## Target elastic constant C11 among crystals that contain aluminium

The aim is to find, among 9 crystals that contain aluminium, a crystal whose elastic constant C11 is 90 GPa within 9 GPa. Each candidate is calculated in turn with SevenNet-0 in SevenNet.

Earlier calculations provide the formation energy for every candidate. The following table collects these values.

\begin{tabular}{lrr}
\hline
candidate & structure & formation energy (eV/atom) \\
\hline
TaAlRu2 & P4/mmm & -0.64 \\
AlInS3 & R3c & -0.74 \\
AlGa2SbP2 & P3m1 & -0.34 \\
TiNbAl2 & I-4m2 & -0.35 \\
Al4NiRhIr2 & P4mm & -0.91 \\
Al2Ga3InN6 & P3m1 & -0.68 \\
AlSb & wurtzite & -0.19 \\
AlGaIn2S6 & P-6m2 & -0.62 \\
LaYAl2O6 & P4/mmm & -3.28 \\
\hline
\end{tabular}

Earlier results are available for crystals that contain aluminium. They show that the elastic constant C11 mostly falls as the formation energy rises, so a higher formation energy points to a lower elastic constant C11. This guides the selection. The first calculation, for TiNbAl2, gives 152 GPa. The result is above the target. A higher formation energy is chosen next: AlSb, with -0.19 eV/atom, which gives 74 GPa. The value lies below the target. The next choice is AlGa2SbP2, with a lower formation energy of -0.34 eV/atom. It gives 99 GPa. The result agrees with the target of 90 GPa within the tolerance. This crystal is the one looked for.